The mean nearest-neighbour distance of Sn4Se3S5 (single layer) should come to 2.611 Å, give or take 0.002 Å. We vary the biaxial strain in its plane and compute the mean nearest-neighbour distance with PBEsol in GPAW. The search is limited to 0, +1.2, +2.4 and +4.8 %. Runs at other settings are not possible.

A first calculation at 0 % returns 2.600 Å.

The value so far is too low. Since stretching a crystal usually moves its atoms apart, the next setting is +2.4 %. It gives 2.623 Å.

A linear estimate from the last two runs points to about +1.1 %. We run the nearest setting, +1.2 %, and get 2.612 Å.

That matches 2.611 Å within the tolerance, and the search is done.